**Finding a wanted minimum direct gap among crystals that contain gallium**

Among 8 crystals that contain gallium, we look for a minimum direct gap of 3.457 eV, give or take 0.050 eV. The candidates are calculated one after another using vdW-DF-C09 in SIESTA 5.4.2. We took structures that had already been relaxed with r2SCAN. The table below gives the known mean atomic mass of each candidate.

<table>
<tr><th>candidate</th><th>mean atomic mass (u)</th></tr>
<tr><td>AlGaBN3 (P3m1)</td><td>25</td></tr>
<tr><td>Al2Ga3InAs6 (P3m1)</td><td>69</td></tr>
<tr><td>Al2GaAsP2 (Imm2)</td><td>43</td></tr>
<tr><td>GaN (wurtzite)</td><td>42</td></tr>
<tr><td>Al2GaP2N (Imm2)</td><td>33</td></tr>
<tr><td>Ga4SnSe7 (Pc)</td><td>79</td></tr>
<tr><td>Ga4In3P7 (R3m)</td><td>60</td></tr>
<tr><td>Al2GaSbP2 (Imm2)</td><td>51</td></tr>
</table>

Earlier results for crystals that contain gallium show that those with a higher mean atomic mass mostly have a smaller minimum direct gap. We use this to guide the choice.

First up is Al2GaAsP2. Its minimum direct gap is 1.605 eV.

We need to go up, so we try a lower mean atomic mass: AlGaBN3 at 25 u, which gives 3.465 eV.

That matches the target of 3.457 eV, so this is the crystal we were looking for, found after two runs.